We look among 8 crystals with the rutile structure for a band gap of 5.77 eV within 0.20 eV, calculating one candidate after another with G0W0@PBE in VASP. The crystal structures were relaxed beforehand with PBEsol.

Each candidate's mean atomic mass is known beforehand and given below.

```
candidate  mean atomic mass (u)
BeF2                         16
CdF2                         50
MgH2                          9
MgF2                         21
TiO2                         27
ZnF2                         34
ZrO2                         41
HfO2                         70
```

Earlier results for crystals with the rutile structure show that those with a higher mean atomic mass mostly have a smaller band gap. This guides the choice.

TiO2 comes first and yields 3.16 eV. Too low. Next is MgH2, whose mean atomic mass is lower (9 u). Result: 5.65 eV. This crystal is therefore the answer, found after two runs.